The question: which of 11 crystals that contain nitrogen has a band gap of 2.2 eV, within 0.1 eV? The band gap is calculated with PBEsol+D3 in SIESTA, for one candidate at a time. From earlier calculations we have the volume per atom of all candidates. The table lists them.

```
candidate          volume per atom (Å³)
Ga3P2N (Cc)                        16.7
CuAsN2 (I-42d)                     11.1
AlN (zinc blende)                  10.4
Ga5Sb4N (I-4)                      23.8
Ga6AsP4N (P1)                      18.8
MgGeN2 (R-3m)                       9.5
In6PN5 (Cm)                        16.9
Si4GeSnN8 (Pm)                     11.7
InN (wurtzite)                     15.6
SiBPN4 (R3)                        11.9
Li4NF (I4_1/a)                      9.5
```

Earlier work on crystals that contain nitrogen helps here. In those crystals, the band gap mostly falls as the volume per atom rises. So we pick candidates accordingly. First up is InN, with a result of 0.0 eV. That is too low. So we pick a crystal with a smaller volume per atom: MgGeN2, whose volume per atom is 9.5 Å³. It gives 2.2 eV. So this crystal is the one sought. We stop here.